At which biaxial strain in the (0001) plane does the mean nearest-neighbour distance of WMoSe3S (P3m1) come to 2.4808 Å, within 0.0007 Å? Calculations with PBE+D3(BJ) in VASP 6.6.1 answer the question. For this question, the data set offers runs at -2.25, -1.5, -0.75 and 0 % and nowhere else.

At -2.25 %, the first calculation yields 2.4766 Å. Because the value is too low and stretching a crystal usually moves its atoms apart, the search chooses -1.5 % next. That run returns 2.4808 Å. The result is close enough to the target, and no further run is needed.